For SiGe (R-3m), the task is to find the strain along [0001] under uniaxial stress at which the mean nearest-neighbour distance equals 2.364 Å to within 0.001 Å. The runs below are LDA calculations done in VASP. The runs can only be made at the following settings: 0, +0.5, +1 and +1.5 %.

The search begins with a run at 0 %, which gives 2.360 Å. At this point the value is too low. It is known that stretching a crystal usually moves its atoms apart, so the search moves to +1 %. The result there is 2.368 Å. From the last two runs, a linear estimate gives about +0.50 %. The run at +0.5 %, the nearest setting available, yields 2.364 Å. That is close enough to 2.364 Å, and no further runs are needed.